Among 15 crystals that contain titanium, we seek one whose elastic constant C44 is 199 GPa, to within 4 GPa. Runs in MACE with MACE-MPA-0 give the elastic constant C44 candidate by candidate. Each candidate already has a calculated volume per atom. The values are these:

| candidate | structure | volume per atom (Å³) |
|---|---|---|
| NaTi2AsC | P4mm | 19.90 |
| HfTi4Al2N7 | R3m | 9.67 |
| MgTi4MnO8 | F-43m | 11.38 |
| Ti2TaNbCo8 | R3m | 12.61 |
| La2TiCuO6 | Fm-3m | 12.27 |
| TiNbRu2 | Heusler | 15.28 |
| Ba2TiPbO6 | P4mm | 15.05 |
| TiNi3Ru3Mo | P4mm | 13.23 |
| Ti2CoMo | P4/mmm | 14.47 |
| Na2TiMoO6 | P4/mmm | 11.97 |
| TiNb2Co7Mo3 | R3m | 13.10 |
| TiFeNiPt | P4mm | 13.69 |
| Ti2CO | R-3m | 10.11 |
| TiCrC2 | R-3m | 8.91 |
| Ti6SiGe2 | P-62m | 15.96 |

Earlier results for crystals that contain titanium show a trend: as the volume per atom grows, the elastic constant C44 mostly falls. This trend steers the choice of the next candidate.

1. The candidate TiFeNiPt goes first and gives 74 GPa.
2. The value is too low. Next comes TiCrC2, with a smaller volume per atom of 8.91 Å³, and it gives 198 GPa.

That is within the tolerance, so this crystal is the one sought. The search stops here.